This search sought the biaxial strain in the (0001) plane giving C (P6_3/mmc) a volume per atom of 8.80 Å³, within 0.02 Å³. All runs used r2SCAN+rVV10 with VASP. Runs were possible only at 0, +0.5, +1 and +1.5 %.

At 0 %, the first run gave 8.69 Å³. The value so far was too low. Since stretching a crystal usually gives it more volume, the next run used +1 %, which gave 8.89 Å³.

The last two results, joined by a straight line, pointed to about +0.55 %. The nearest setting was +0.5 %, which gave 8.79 Å³. This was close enough to 8.80 Å³ to end the search. In total it took three runs.